This search looks for the thickness of a film with (110) faces that brings the electron affinity of LiCl (rock salt) to 1.50 eV, with a tolerance of 0.01 eV, using optB88-vdW calculations run in SIESTA 5.4.2. Only the settings 3.6, 7.2, 10.7 and 14.3 Å were available for the runs.

Starting at 14.3 Å, we obtain 1.46 eV. Since the value from the first run is too low and that run already used the end of the range, every remaining candidate lies on one side. The next candidate, 7.2 Å, gives 1.57 eV. The target lies between the results at 7.2 Å and 14.3 Å, so the next run is at 10.7 Å, between them. It gives 1.50 eV. The result is close enough to the target of 1.50 eV, and the search stops after three runs.